Among 10 crystals of space group P422, one with a formation energy of -2.54 eV/atom, within 0.10 eV/atom, was sought. Each candidate was calculated in turn with PBE in GPAW 26.7.0. The table below lists the volume per atom of the candidates, taken from earlier calculations.

```json
[
  {"candidate": "TaNbS8", "volume per atom (Å³)": 19.05},
  {"candidate": "ZrHfGe2O8", "volume per atom (Å³)": 10.54},
  {"candidate": "WSnTe8", "volume per atom (Å³)": 34.99},
  {"candidate": "TaWSe8", "volume per atom (Å³)": 22.99},
  {"candidate": "TaWS8", "volume per atom (Å³)": 18.78},
  {"candidate": "ZrWSe8", "volume per atom (Å³)": 23.49},
  {"candidate": "Mn2In8NiCu", "volume per atom (Å³)": 20.27},
  {"candidate": "Hf8AlGa3", "volume per atom (Å³)": 20.12},
  {"candidate": "HfTi2GeO8", "volume per atom (Å³)": 10.16},
  {"candidate": "TaWTe8", "volume per atom (Å³)": 30.09}
]
```

The choice of the next candidate was guided by earlier results for crystals of space group P422: in these, a larger volume per atom was mostly found together with a higher formation energy.

The search started from Hf8AlGa3, which gave -0.36 eV/atom. The result was above the target, and the next candidate was chosen with a smaller volume per atom. This was HfTi2GeO8 (10.16 Å³), which gave -2.52 eV/atom. With this, the crystal matching -2.54 eV/atom had been found, after two runs.